## Target band gap in crystals that contain fluorine

The question is which of 13 crystals that contain fluorine reaches a band gap of 0.53 eV, with a tolerance of 0.10 eV. Candidates are calculated individually with LDA in GPAW. Before the present calculations, each structure was relaxed with PBE+D3(BJ). The candidates and their known mean atomic mass are as follows.

| candidate | structure | mean atomic mass (u) |
|---|---|---|
| WPF | P-6m2 | 77.94 |
| AsPH8F2 | Cm | 12.66 |
| BiPF10 | P-1 | 35.83 |
| SrCa2SnF8 | P4mm | 36.54 |
| LuCuH2F2 | R3m | 46.42 |
| ZrPtP2F2 | Pm | 64.37 |
| SnBr2F2 | Cmmm | 63.30 |
| Ca2CdSnF8 | P4mm | 38.60 |
| Ta2PtP3F3 | Cm | 78.54 |
| NbSbAs2F2 | P-6m2 | 67.08 |
| AgSbBr2F2 | Pmn2_1 | 71.24 |
| ScCuBr2F2 | P4mm | 51.05 |
| WMoN2F2 | P-6m2 | 57.63 |

The candidates are crystals that contain fluorine. For such crystals that contain fluorine, earlier results link a higher mean atomic mass with a smaller band gap in most cases. The choice relies on this link.

Starting with AgSbBr2F2, the result is 1.74 eV. The result is too high, so the next candidate has a higher mean atomic mass: Ta2PtP3F3, at 78.54 u. It gives 0.47 eV. This is within the tolerance. The search ends after two runs with this crystal.